Which of 16 crystals that contain indium has a volume per atom of 11.1 Å³, within 0.9 Å³? The volume per atom is calculated with RPBE in Quantum ESPRESSO, one candidate at a time. The following table gives the known mean atomic mass of every candidate.

| candidate | structure | mean atomic mass (u) |
|---|---|---|
| ScInN2 | P4/mmm | 46.95 |
| GaInN2 | P-4m2 | 53.14 |
| InN | zinc blende | 64.41 |
| InSb | zinc blende | 118.29 |
| Al2Ga3InN6 | P31m | 38.50 |
| Al2GaInN4 | P-42m | 36.82 |
| InAlN2 | P3m1 | 42.45 |
| Al2InBN4 | P-42m | 29.45 |
| AlGaInSb3 | P3m1 | 96.13 |
| AlInB2N4 | P3m1 | 27.43 |
| GaInN2 | P3m1 | 53.14 |
| YAl2InN4 | P-42m | 39.21 |
| InPtSn | half-Heusler | 142.87 |
| InAlN2 | R-3m | 42.45 |
| InP | zinc blende | 72.90 |
| Al3InN4 | P3m1 | 31.47 |

Earlier results show a trend for crystals that contain indium. Those whose mean atomic mass is higher mostly have a larger volume per atom, and this guides the selection.

For InSb, the first candidate, the volume per atom comes out at 37.7 Å³. The result exceeds the target. Moving to a lower mean atomic mass, we take Al2InBN4 (29.45 u), which gives 10.6 Å³. The search therefore ends: this is the crystal sought.